The biaxial strain in the (100) plane at which the mean nearest-neighbour distance of SiGe (Pmma) attains 2.3749 Å, within 0.0020 Å, was located by means of PBEsol calculations in GPAW. Runs are available at -1.2, 0, +1.2 and +2.4 % and at no other settings.

The first run was performed at 0 % and gave 2.3881 Å.

The next setting, -1.2 %, was selected on physical grounds: the value so far was too high, and stretching a crystal usually moves its atoms apart. This run gave 2.3746 Å.

The result is within the tolerance, and no further runs were needed. In total the search took two runs.

Interpolating between the runs, exactly 2.3749 Å would be reached at about -1.17 %.